### Finding a crystal with a chosen transverse speed of sound among crystals that contain hafnium

The question here is which of 13 crystals that contain hafnium has a transverse speed of sound of 2.440 km/s, within 0.060 km/s. We calculate the transverse speed of sound for one candidate at a time, using SevenNet-l3i5 in SevenNet. The table below lists the mean atomic mass of each candidate, which is already known.

```
candidate	mean atomic mass (u)
BaSr2HfTi2O9 (P-3m1)	48.7
HfTi3N4 (Pm-3m)	47.3
Hf3Ti5N8 (P4/mmm)	55.4
HfSn3Se2S6 (C2)	73.7
HfNbSi2O8 (P2)	38.0
HfTi2N3 (P2_1/m)	52.7
Ba3Zr2HfO9 (P-3m1)	61.1
HfSiSn2O8 (Immm)	47.7
HfTaC2 (P4/mmm)	95.9
Hf3W3Si2C4 (P3m1)	99.3
Hf3Nb4C3N4 (Cm)	71.4
HfMoCN (P4/mmm)	75.1
BaHfAl2O6 (P4/mmm)	46.6
```

In crystals that contain hafnium, as earlier results show, the transverse speed of sound mostly decreases as the mean atomic mass becomes higher. This served as our guide in the search.

Our first candidate, HfTaC2, gives a transverse speed of sound of 3.557 km/s.

To bring the value down, we take Hf3W3Si2C4, which has a higher mean atomic mass (99.3 u). This gives 2.455 km/s.

That matches the target of 2.440 km/s, and the search stops after two runs.